Si5GeC4 (I-4): adjusting biaxial strain in the (001) plane to reach a chosen mean nearest-neighbour distance

At which biaxial strain in the (001) plane does the mean nearest-neighbour distance of Si5GeC4 (I-4) come to 1.9691 Å, within 0.0010 Å? We answer this with rev-vdW-DF2 runs in CP2K. The only settings we can calculate are -1, -0.5, 0, +0.5 and +1 %.

We start at +0.5 % and get 1.9638 Å.

The value so far is too low. Since stretching a crystal usually moves its atoms apart, the next run moves to +1 %, which gives 1.9687 Å. The value is close enough to 1.9691 Å, so the search closes after two runs.